In this example we search among 11 crystals of four elements. The goal is a Young's modulus of 46 GPa, within 7 GPa. We run PET-MAD-S 1.6 calculations in UPET 0.3.1, one candidate after another. Here is a table of the volume per atom for all candidates. The values come from earlier calculations.

```
candidate	volume per atom (Å³)
KSc2AgTe4 (P2/m)	29.79
AlIn3SbN3 (Pmm2)	17.89
Zn2Cd2HgSe5 (P3m1)	26.53
BaPbCl2F2 (R-3m)	25.79
TaVCN (Cm)	10.09
Ge3TeSeS (Cm)	24.56
ZrHf3In6Au6 (I-42m)	19.73
Pd5Pt3Si7Ge (Pm)	15.04
Ga4B2Sb5P (P1)	23.15
Ge2Sn4Te3Se3 (P2/m)	28.21
Zr3TiPt4Si4 (Pm)	16.00
```

Earlier work on crystals of four elements gives us a hint. If the volume per atom is larger, the Young's modulus is mostly lower. We follow this hint when choosing.

1. First we calculate AlIn3SbN3. The result is 109 GPa.
2. The target is lower than this. We move to a crystal with a larger volume per atom. That is ZrHf3In6Au6, at 19.73 Å³. The result is 89 GPa.
3. A linear estimate from the last two results places the target near a volume per atom of 23.69 Å³. The closest remaining candidate is Ga4B2Sb5P, at 23.15 Å³, giving 113 GPa.
4. Here the rule of thumb fails. Ga4B2Sb5P moved us away from the target. The volume per atom does not explain everything. We continue. Since we are above the target, we move to a larger volume per atom. BaPbCl2F2, at 25.79 Å³, gives 23 GPa.
5. By a straight line through the last two points, the target lies near 25.12 Å³ in volume per atom. Ge3TeSeS (24.56 Å³) is nearest and gives 46 GPa.

This crystal fits. The search is over.